To find which of 9 crystals with the wurtzite structure reaches a band gap of 1.16 eV, to within 0.07 eV, the candidates go through vdW-DF3-opt1 calculations in Quantum ESPRESSO one at a time. From earlier calculations, the volume per atom of each candidate is already known:

| candidate | volume per atom (Å³) |
|---|---|
| SiC | 10.464 |
| HgSe | 29.414 |
| GaN | 11.463 |
| SiGe | 21.234 |
| ZnSe | 22.214 |
| ZnTe | 28.179 |
| InN | 15.551 |
| BAs | 13.775 |
| BP | 11.644 |

Within crystals with the wurtzite structure, earlier results link a larger volume per atom to a smaller band gap in most cases. That link steers the choice. The first candidate is GaN, with a band gap of 1.78 eV. The value is above the target, so the next choice is BAs, with a larger volume per atom of 13.775 Å³, and it gives 1.12 eV. This is the crystal the search was looking for, found after two runs.